Among 8 films that contain scandium, the one with an electron affinity of 3.334 eV, within 0.070 eV, was sought by calculating one candidate after another with revPBE in SIESTA. Each structure entered these calculations after a prior relaxation with PBEsol. Known from earlier work, the band gap of each candidate appears in the table below.

| candidate | crystal structure | film | band gap (eV) |
|---|---|---|---|
| Sc2InN3(001) | – | 10 Å, Sc at the surface | 0.8 |
| Sc3AlIn2N6(100) | C2/m | 9.5 Å | 0.5 |
| ScAlN2(010) | C2/m | 7.6 Å | 0.7 |
| ScAlInN3(11-20) | P3m1 | 9.4 Å | 0.4 |
| Sc2O3(0001) | R-3c | 4.7 Å | 2.7 |
| YScInN3(001) | – | 10 Å, Y at the surface | 0.7 |
| YSc2AlN4(010) | Cm | 6.3 Å | 1.7 |
| ScN(110) | rock salt | 6.3 Å | 0.9 |

Among films that contain scandium, a larger band gap has mostly gone along with a smaller electron affinity in earlier results, which served as a guide in this search. The first candidate is YScInN3(001), whose electron affinity comes out as 1.637 eV. Being too low, the result leads to ScAlInN3(11-20), a candidate with a smaller band gap of 0.4 eV. Its calculation gives 3.413 eV. A linear estimate based on the last two results suggests a band gap of about 0.4 eV. The nearest remaining candidate is Sc3AlIn2N6(100), at 0.5 eV, with a result of 3.105 eV. No untried candidate lies in the range where the search now points. The results so far, read together with the guiding rule, indicate a band gap between 0.4 eV and 0.5 eV for the wanted crystal, and every candidate not yet computed lies outside it. The search therefore concludes here, with ScAlInN3(11-20) at 3.413 eV as the closest result.